## Finding the share of Zn replaced by Mg that gives ZnO (wurtzite) a chosen bulk modulus

The share of Zn replaced by Mg is varied until the bulk modulus of ZnO (wurtzite), calculated with PET-OMAD-S in UPET 0.3.1, lies within 1.00 GPa of 135.97 GPa. Calculations are available only at 0, 25, 50, 75 and 100 %.

A first run at 0 % yields 142.59 GPa. At the first setting, which lies at one end of those available, the value is too high. It follows that the next candidate is 50 %. This run gives 128.64 GPa. The last two runs, joined by a straight line, point to about 24 %. At 25 %, the nearest available setting, the value is 135.39 GPa. The result is within the tolerance, and no further run is needed.